The exercise asked at which biaxial strain in the (100) plane the density of GaCuPCl (I2_12_12_1) reached 4.240 g/cm³, within 0.005 g/cm³. Calculations with PET-OMAD-S+D3(BJ) in UPET were used to answer it. The available settings were -1, 0, +1 and +2 %, and no calculations were made between or beyond them.

The search started with a run at 0 %, which gave 4.270 g/cm³.
At this stage the value was too high. It is known that stretching a crystal usually lowers its density. The search therefore continued with +2 %, and the result was 4.205 g/cm³.
The linear estimate from the last two runs was about +0.9 %. The closest setting available was +1 %, and it gave 4.238 g/cm³.
This was within the tolerance of the target, and the search ended after three runs.